We search for the biaxial strain in the (100) plane that brings the minimum direct gap of SiGeSnSe6 (P2) to 0.279 eV ± 0.005 eV, using PBEsol in GPAW. The accessible settings are limited to -0.8, 0, +0.8 and +1.6 %.

At 0 %, the first calculation yields 0.315 eV.

The value is above the target. To see the direction of change, the next run is at +0.8 %, which gives 0.277 eV.

This meets the target within the tolerance, which ends the search.